## Screening crystals of four elements for a target formation energy

The question is which of 10 crystals of four elements has a formation energy of -1.19 eV/atom, within 0.08 eV/atom. The formation energy is calculated with r2SCAN in VASP 6.6.1, one candidate at a time.

Earlier calculations give the following mean nearest-neighbour distances for the candidates:

\begin{tabular}{lrr}
\hline
candidate & structure & mean nearest-neighbour distance (Å) \\
\hline
Na6ZnSe2S2 & Cmc2\_1 & 2.626 \\
Zr2TiMoSi4 & Pm & 2.526 \\
SnPb5TeSe5 & P3m1 & 3.076 \\
Ba6Na2PN & P-3m1 & 3.122 \\
Ca2VInO6 & P4/mmm & 2.074 \\
YSc2In2N5 & Amm2 & 2.283 \\
Al4GaIn3N8 & Cm & 1.936 \\
SrLaCuO4 & Cmcm & 2.113 \\
Zr10AlSnPb6 & P-31m & 2.926 \\
KLiNb2O6 & R3 & 1.977 \\
\hline
\end{tabular}

Among crystals of four elements, a larger mean nearest-neighbour distance has mostly gone together with a higher formation energy in earlier results, and we can use that to pick candidates.

For SnPb5TeSe5, the first one tried, the formation energy is -0.60 eV/atom. To bring the value down, the next candidate needs a smaller mean nearest-neighbour distance. That is Zr10AlSnPb6, with 2.926 Å, which gives -0.47 eV/atom. That goes against the rule of thumb: Zr10AlSnPb6 is further from the target, so the mean nearest-neighbour distance alone doesn't decide it. We are above the target, so I chose Zr2TiMoSi4, which has a smaller mean nearest-neighbour distance (2.526 Å). The calculation gives -0.69 eV/atom. That is too high, so the next candidate should have a smaller mean nearest-neighbour distance: SrLaCuO4, with 2.113 Å. It gives -2.52 eV/atom. Fitting a straight line to the last two results gives a mean nearest-neighbour distance of about 2.413 Å. The remaining candidate closest to that is YSc2In2N5 (2.283 Å), and it comes out at -1.21 eV/atom. So this crystal is the one, found after five runs.